Ga4In4Se7S (Pm): finding the strain along [010] under uniaxial stress that gives the wanted mean nearest-neighbour distance

I want to know at which strain along [010] under uniaxial stress the mean nearest-neighbour distance of Ga4In4Se7S (Pm) reaches 2.5239 Å, within 0.0004 Å. I answer this with CHGNet 0.3.0+D3(BJ) calculations in the chgnet package. The available runs cover -2.4, -1.2, 0 and +1.2 % and nothing in between.

At 0 % the result is 2.5274 Å. With the value too high, I used what is known from physics: stretching a crystal usually moves its atoms apart. That pointed me to -1.2 %, and the run gave 2.5246 Å. Since the last step fell short, I continue to -2.4 % and get 2.5227 Å. I found no setting that works. -2.4 % and -1.2 % are neighbouring settings, and the target of 2.5239 Å lies between their results, but neither result is within the tolerance. The closer one is -1.2 %, at 2.5246 Å. A straight line between the two results reaches the target at about -1.6 %.